# Finding a crystal with a given minimum direct gap among crystals of space group P4/nmm

Goal: among 8 crystals of space group P4/nmm, find one whose minimum direct gap is 3.5 eV within 0.1 eV. Method: PBEsol calculations in the unnamed code, one candidate after another.

Before choosing, we collect what is already known. Earlier calculations provide the formation energy for each candidate:

```
candidate,formation energy (eV/atom)
KLaZrO4,-3.1043
CaZnBiF,-1.6133
KLaTiO4,-3.0698
CaMgBiF,-1.7594
ZrSO,-2.6263
KAgTe,-0.5931
WO3,-2.2009
KLaHfO4,-3.1295
```

Earlier results for crystals of space group P4/nmm show that those with a higher formation energy mostly have a smaller minimum direct gap. This rule guides the choice of the next candidate.

1. We start with CaZnBiF, which gives 0.3 eV.
2. The result is below the target. The next choice is a crystal with a lower formation energy: KLaHfO4, at -3.1295 eV/atom. It gives 3.5 eV.

No further crystals need to be checked, because this result is within the tolerance. This crystal is the one that was looked for.